# Tuning the electron affinity of Sb2S3 (single layer) by biaxial strain in its plane

This search varies the biaxial strain in its plane for Sb2S3 (single layer). The target is an electron affinity of 4.807 eV, give or take 0.010 eV. The calculations use PBE in VASP. Runs are possible only at -2, -1, 0, +1 and +2 %.

The search begins with a run at 0 %, which gives 4.737 eV. This lies below the target. A second run at -2 % should show which way to go. It yields 4.643 eV. The last change made things worse. We switch to the other side and try +2 %. There the value is 4.868 eV. Drawing a straight line through the last two results gives about +0.9 %. The nearest setting we can use is +1 %. There the value is 4.803 eV. This is close enough to the target of 4.807 eV. The search is complete.